### Screening crystals of space group P6/mmm by density

This entry searches 11 crystals of space group P6/mmm for one with a density of 4.59 g/cm³, allowing 0.40 g/cm³. I calculate candidates in turn with SevenNet-0, using SevenNet. Here is the mean atomic mass of each candidate, known beforehand.

| candidate | mean atomic mass (u) |
|---|---|
| SrHfRu6Si4 | 82.07 |
| CoSn | 88.82 |
| SrAu5 | 178.75 |
| Pb2Bi | 207.79 |
| BaSi2 | 64.50 |
| ZrCo6Ge6 | 67.74 |
| Li3N | 8.71 |
| NaPt3B | 123.81 |
| YNi4B | 55.75 |
| LaCu2 | 88.67 |
| LuRh3B2 | 84.22 |

Among crystals of space group P6/mmm, the mean atomic mass and the density have mostly risen together in earlier results: where the mean atomic mass is higher, the density is usually higher. The search uses this as a guide.

First candidate: CoSn, with a density of 8.61 g/cm³. Above target. The next choice is Li3N, with a lower mean atomic mass of 8.71 u, giving 1.29 g/cm³. The last two results, on a straight line, call for a mean atomic mass near 44.83 u. YNi4B comes closest with 55.75 u and gives 7.44 g/cm³. Summary after three runs: the search found no crystal. With 4.59 g/cm³ as the target, the search rule and the results in hand place the wanted mean atomic mass between 8.71 u and 55.75 u, and no remaining candidate has a value there. The closest result was 7.44 g/cm³, for YNi4B.